## A search over the biaxial strain in the (0001) plane for a given mean nearest-neighbour distance of Co3Au3Sn2 (P-6m2)

Using PBEsol in VASP, we searched for the biaxial strain in the (0001) plane at which the mean nearest-neighbour distance of Co3Au3Sn2 (P-6m2) equalled 2.670 Å within 0.002 Å. The available settings were -1.5, 0, +1.5 and +3 %, and no calculations were made between or beyond them.

A first run was made at 0 %. It gave 2.700 Å. The value was too high. Since one run could not tell us the direction, we tried +1.5 % next and obtained 2.685 Å. The linear estimate from the last two runs was about +3.0 %. The closest setting available was +3 %, and it gave 2.671 Å. At +3 %, the value of 2.671 Å met the target, and three runs had been needed in all.

The following table summarises the runs in the order in which they were done.

```json
[
  {"strain (%)": 0, "mean nearest-neighbour distance (Å)": 2.700},
  {"strain (%)": 1.5, "mean nearest-neighbour distance (Å)": 2.685},
  {"strain (%)": 3, "mean nearest-neighbour distance (Å)": 2.671}
]
```